The Fermi velocity of crystals of space group P6/mmm that contain phosphorus: a screening study

Calculations with r2SCAN in VASP are made one candidate at a time to find which of 10 crystals of space group P6/mmm that contain phosphorus has a Fermi velocity of 6.794 ×10⁵ m/s, within 0.200 ×10⁵ m/s. The volume per atom of each candidate is known from earlier calculations and is listed below.

\begin{tabular}{lr}
\hline
candidate & volume per atom (Å³) \\
\hline
MoP2 & 13.841 \\
ZrP2 & 16.365 \\
VP2 & 12.881 \\
NbP2 & 14.747 \\
AlP2 & 15.398 \\
TaP2 & 14.619 \\
HfP2 & 15.896 \\
ScP2 & 16.660 \\
YP2 & 18.655 \\
Ag2P & 17.539 \\
\hline
\end{tabular}

The choice of candidates follows a trend seen in earlier results for crystals of space group P6/mmm that contain phosphorus, where a larger volume per atom mostly goes with a higher Fermi velocity. For Ag2P, the first candidate, the Fermi velocity comes out as 7.839 ×10⁵ m/s. Since the value exceeds the target, a crystal with a smaller volume per atom is chosen next. This is ScP2, at 16.660 Å³, which gives 8.807 ×10⁵ m/s. The result of ScP2 did not follow the working rule and moved away from the target. Other factors besides the volume per atom are involved, and further candidates are calculated. With the result too high, the search turns to a smaller volume per atom. NbP2, with 14.747 Å³, gives 6.828 ×10⁵ m/s. The result agrees with the target of 6.794 ×10⁵ m/s within the tolerance. The search ends with this crystal.